# On the choice of biaxial strain in the (001) plane that gives TiTaVSi6 (P2) a desired density

This section follows a search for the biaxial strain in the (001) plane that gives TiTaVSi6 (P2) a density of 6.21 g/cm³, within 0.02 g/cm³, the density being calculated with r2SCAN in GPAW. Runs are possible at no settings other than -3, -2, -1 and 0 %, so the question can be answered only to within the spacing of this set.

The search opens with a run at 0 %, which gives 6.02 g/cm³. It is known that stretching a crystal usually lowers its density. With the current value too low, this fixes the side on which the search must continue, and the run with -2 % returned 6.22 g/cm³.

This lies within the tolerance, and the search ends here. An interpolation between the runs places the point of exactly 6.21 g/cm³ at about -1.90 %.